Using GPAW 26.7.0 with HSE06@PBE, the electron affinity is calculated for one of 11 films with (11-20) faces that contain oxygen after another, until one comes within 0.2 eV of 4.2 eV. Before these calculations, all structures had been relaxed with r2SCAN. For each candidate, the band gap is known from earlier calculations:

| candidate | crystal structure | film | band gap (eV) |
|---|---|---|---|
| PbSbAsO6(11-20) | P312 | 7.8 Å | 4.183 |
| AlInO3(11-20) | R3m | 8.1 Å | 3.150 |
| GaInO3(11-20) | R3c | 7.9 Å | 2.828 |
| CsClO3(11-20) | R3m | 12.7 Å | 6.615 |
| LiNbO3(11-20) | R3c | 10.3 Å | 5.119 |
| Al2O3(11-20) | R3m | 6.0 Å | 5.849 |
| NaLaO2(11-20) | R-3m | 5.4 Å | 3.111 |
| GaAgO2(11-20) | R-3m | 9.0 Å | 1.938 |
| KBrO3(11-20) | R3m | 5.9 Å | 6.062 |
| BaMgC2O6(11-20) | R-3m | 5.0 Å | 5.759 |
| CdGeO3(11-20) | R-3c | 7.9 Å | 2.445 |

Earlier results for films with (11-20) faces that contain oxygen show that those with a larger band gap mostly have a smaller electron affinity, which helps guide the choice. The first candidate is LiNbO3(11-20), and its electron affinity comes out as 3.0 eV. To bring the value up, a crystal with a smaller band gap is needed. PbSbAsO6(11-20), with a band gap of 4.183 eV, gives 4.1 eV. With 4.1 eV, PbSbAsO6(11-20) meets the target of 4.2 eV, after two runs.